The biaxial strain in the (0001) plane at which GaBN2 (P3m1) reaches a target strain normal to the plane

The question is which biaxial strain in the (0001) plane gives GaBN2 (P3m1) a strain normal to the plane of -0.29 %, within 0.06 %. It is answered by calculations with PBEsol, carried out in VASP. Calculations are available only at the following settings: -2, -1, +1 and +2 %.

A first calculation at -2 % gives 0.64 %. As the result to date is too high, and because a crystal that is stretched in a plane usually gets thinner across it, the search moves to +1 %. This gives -0.31 %. As this falls within the tolerance, the search is complete.